Which of 12 crystals of space group P-4m2 has an effective hole mass of 0.55 mₑ, within 0.02 mₑ? The effective hole mass is calculated for one candidate at a time, with LDA in Quantum ESPRESSO.

Earlier calculations give the minimum direct gap for every candidate. These values are listed here.

```json
[
  {"candidate": "ZnCd2HgS4", "minimum direct gap (eV)": 0.570},
  {"candidate": "B2PN", "minimum direct gap (eV)": 0.354},
  {"candidate": "Ga3InP4", "minimum direct gap (eV)": 1.327},
  {"candidate": "ScInN2", "minimum direct gap (eV)": 2.063},
  {"candidate": "B2AsP", "minimum direct gap (eV)": 0.761},
  {"candidate": "Ga2AsP", "minimum direct gap (eV)": 1.095},
  {"candidate": "Al2AsP", "minimum direct gap (eV)": 1.307},
  {"candidate": "B2SbAs", "minimum direct gap (eV)": 0.441},
  {"candidate": "CdPbSe2", "minimum direct gap (eV)": 0.934},
  {"candidate": "GaAlSb2", "minimum direct gap (eV)": 0.522},
  {"candidate": "GeSiC2", "minimum direct gap (eV)": 1.814},
  {"candidate": "GaAlN2", "minimum direct gap (eV)": 3.021}
]
```

Guide for this search: among crystals of space group P-4m2, those with a larger minimum direct gap mostly have a larger effective hole mass. This comes from earlier results.

B2AsP is calculated first. It gives 0.27 mₑ. That is too low. Next comes a crystal with a larger minimum direct gap: GeSiC2, at 1.814 eV. It gives 0.42 mₑ. By a straight line through the last two points, the target lies at a minimum direct gap of about 2.727 eV. The next pick is GaAlN2 (3.021 eV), which gives 0.55 mₑ. The target was 0.55 mₑ. This crystal meets it. No further candidates are needed.